Which of 11 crystals that contain germanium has a minimum direct gap of 4.0 eV, within 0.2 eV? Calculations in VASP 6.6.1 with LDA answer this, one candidate after another. We already have the mean nearest-neighbour distance of each candidate from earlier calculations. The values are as follows.

\begin{tabular}{lr}
\hline
candidate & mean nearest-neighbour distance (Å) \\
\hline
Si11Ge (C2) & 2.3454 \\
SiGe3 (P-6m2) & 2.4010 \\
ZrGe2SnO6 (R3m) & 2.0004 \\
Si5Ge2SnC4 (R3) & 2.0040 \\
SiGe5N8 (I-4) & 1.7962 \\
Au2GeS3 (Cc) & 2.2747 \\
SiGe (P6\_3/mmc) & 2.3606 \\
Si2GeN4 (P2\_1/m) & 1.7403 \\
LiGe3P3 (Pmc2\_1) & 2.3760 \\
Sc2SiGeO7 (Cm) & 1.7429 \\
ZrGeO4 (I4\_1/a) & 1.8459 \\
\hline
\end{tabular}

We use a rule from earlier results for crystals that contain germanium. In these crystals, the minimum direct gap mostly falls as the mean nearest-neighbour distance rises. So a larger mean nearest-neighbour distance points to a smaller minimum direct gap.

1. The search begins with SiGe5N8, which gives 2.5 eV.
2. The result is too low. The search moves to a smaller mean nearest-neighbour distance. The next candidate is Si2GeN4, at 1.7403 Å. It yields 3.9 eV.

The value meets the target of 4.0 eV. The search ends with this crystal.